Here I looked for the biaxial strain in the (0001) plane that gives MgZn3O4 (P3m1) a density of 4.952 g/cm³, allowing a deviation of 0.009 g/cm³. All runs used PBEsol in VASP 6.6.1. Keep in mind that we can only run the calculations at -2, -1, 0, +1 and +2 %, so the answer has to be one of those settings.

At -1 %, the starting point, the result is 5.027 g/cm³. The current result is too high, and stretching a crystal usually lowers its density. Putting those two together, the next setting to try was +1 %. It gave 4.933 g/cm³. Now the target is caught between -1 % and +1 %, so 0 % comes next. It gives 4.978 g/cm³. The search ends without a match. The target of 4.952 g/cm³ falls between the results for the neighbouring settings 0 % and +1 %, and both miss it by more than the tolerance. +1 % comes closest, with 4.933 g/cm³. Interpolating linearly, the target would be reached at roughly +0.6 %.